Finding the biaxial strain in the (110) plane that gives Cu2Ir (I4/mmm) a target density

The question addressed here is what biaxial strain in the (110) plane gives Cu2Ir (I4/mmm) a density of 13.645 g/cm³, to within 0.007 g/cm³. Each step is a calculation with CHGNet 0.3.0, carried out in the chgnet package. The available settings are limited to -1.5, -1, -0.5 and 0 %.

At −0.5 %, the starting point, the result is 13.593 g/cm³.

It is known that stretching a crystal usually lowers its density. As the value at this point was too low, −1 % was chosen next and returned 13.642 g/cm³. This is within the tolerance of the target, so the search ends here.